# Biaxial strain in the (110) plane required for a target strain normal to the plane in LaRu2P2 (I4/mmm)

This memo describes a search for the biaxial strain in the (110) plane at which LaRu2P2 (I4/mmm) has a strain normal to the plane of -1.0 %, within 0.1 %. Each run is a calculation with PBE in GPAW. Only the settings -2.4, -1.2, +1.2 and +2.4 % can be used for the calculations.

A first run at -2.4 % gives 1.1 %. So far the result is too high. It is known that a crystal that is stretched in a plane usually gets thinner across it, and this points to -1.2 % as the next setting. That run gives 0.5 %. That step was in the right direction but too short. We go further, to +1.2 %, which gives -0.5 %. From the last two runs, a linear estimate places the target near +2.4 %. The run at +2.4 %, the nearest available setting, gives -1.0 %. This is within the tolerance, so the search ends here after four runs.